### Screening crystals of space group I4/mmm by mean nearest-neighbour distance

The question now is which of 15 crystals of space group I4/mmm has a mean nearest-neighbour distance of 3.0492 Å, to within 0.0400 Å. I calculate the mean nearest-neighbour distance with PBE in CP2K, one candidate at a time. The following table gives the mean atomic mass of the candidates, which is known beforehand.

| candidate | mean atomic mass (u) |
|---|---|
| LaRh2Ge2 | 98.0 |
| Nb2PbAs2O9 | 49.1 |
| GaCu2 | 65.6 |
| Sc2SeO2 | 40.2 |
| K2WBr2Cl4 | 62.6 |
| Sc2AlC2 | 28.2 |
| Al4Cu | 34.3 |
| WGe2 | 109.7 |
| BaAg2Se2 | 102.2 |
| Cs2PdI6 | 126.0 |
| Cu2Pt | 107.4 |
| YRh2Ge2 | 88.0 |
| Al4Pt | 60.6 |
| Sr4Sb2O | 87.1 |
| BaC2 | 53.8 |

For crystals of space group I4/mmm, I know from earlier results that the mean nearest-neighbour distance mostly rises with the mean atomic mass. Where I need a larger mean nearest-neighbour distance, I pick a candidate whose mean atomic mass is higher.

I start with Cu2Pt, whose mean nearest-neighbour distance comes out at 2.5639 Å.

Since the value lies below the target, I choose a crystal with a higher mean atomic mass. This is Cs2PdI6 (126.0 u), which gives 3.0673 Å.

That is within the tolerance, so this is the crystal I was looking for.